We look for a crystal among 10 sheets that contain gallium whose ionisation energy is 5.39 eV, to within 0.06 eV. Candidates are calculated one by one with PBE0@PBE in GPAW 26.7.0. Before these calculations, all structures had been relaxed with PBE+D3(BJ). Earlier calculations provide the band gap for all candidates. They are collected here.

| candidate | form | band gap (eV) |
|---|---|---|
| Ga3TeSe2 | 2 layers | 2.54 |
| AlGaCl6 | 2 layers | 6.03 |
| GaTeCl | single layer | 3.78 |
| Ga5In3Se8 | single layer | 3.19 |
| Ga2SeS | single layer | 3.83 |
| GaSe | single layer | 3.54 |
| Ga4TeSe2S | 2 layers | 2.75 |
| GaTe | turned 180°, Te over a hollow | 2.00 |
| GaSBr | single layer | 3.01 |
| GaS | 2 layers | 3.48 |

For sheets that contain gallium, earlier results suggest that a larger band gap usually comes with a higher ionisation energy, and the search follows this. Starting with Ga2SeS, we obtain 6.88 eV. Since the result exceeds the target, the next choice is GaTe, whose band gap of 2.00 eV is smaller. It yields 5.40 eV. This crystal meets the target of 5.39 eV, and the search stops after two runs.